Among 11 calcium-doped crystals, we searched for one with a change in volume per atom of 1.177 % to within 0.100 %. Each candidate was calculated in turn with PET-OMAD-S as implemented in UPET. The distance to the site's neighbours of each candidate is known from earlier calculations and is listed below.

| candidate | crystal structure | defect | mean distance to neighbours (Å) |
|---|---|---|---|
| BaB6 | Pm-3m | Ca-doped, cell of 56 atoms | 3.102 |
| SrIn2 | P6_3/mmc | Ca-doped, cell of 24 atoms | 3.548 |
| Mg2Si | antifluorite | Ca-doped, cell of 24 atoms | 2.825 |
| ScInN2 | P4/mmm | Ca-doped, cell of 32 atoms | 2.402 |
| YSc5N6 | P-3m1 | Ca-doped, cell of 36 atoms | 2.375 |
| LuAl2 | cubic Laves | Ca-doped, cell of 24 atoms | 3.249 |
| ScPtSb | half-Heusler | Ca-doped, cell of 48 atoms | 2.855 |
| Na3CuO2 | Ibam | Ca-doped, cell of 24 atoms | 2.287 |
| Sc2AlN3 | Immm | Ca-doped, cell of 30 atoms | 2.311 |
| BaPtSi3 | I4mm | Ca-doped, cell of 25 atoms | 3.289 |
| Y3Sc2InN6 | P2/m | Ca-doped, cell of 24 atoms | 2.457 |

In earlier results for calcium-doped crystals, crystals whose distance to the site's neighbours is larger mostly have a smaller change in volume per atom. We rely on this trend when selecting candidates. The first calculation, for Ca-doped Mg2Si, gave 2.487 %. The value was too high. The next candidate, Ca-doped LuAl2, has a larger distance to the site's neighbours of 3.249 Å, and it gave 1.152 %. It is therefore the crystal that was looked for. The search required two runs.